This page records a search for the biaxial strain in the (0001) plane at which the volume per atom of Ti2AlW2C3 (P3m1) comes to 12.257 Å³, with a tolerance of 0.010 Å³. All runs use PBE in VASP. The runs are restricted to 0, +0.5, +1 and +1.5 %. No other settings can be used.

Starting at +0.5 %, the result is 12.101 Å³.

As stretching a crystal usually gives it more volume, and the result so far is too low, +1.5 % is tried next. It yields 12.259 Å³. This meets the target of 12.257 Å³ within the tolerance, so no further runs are needed.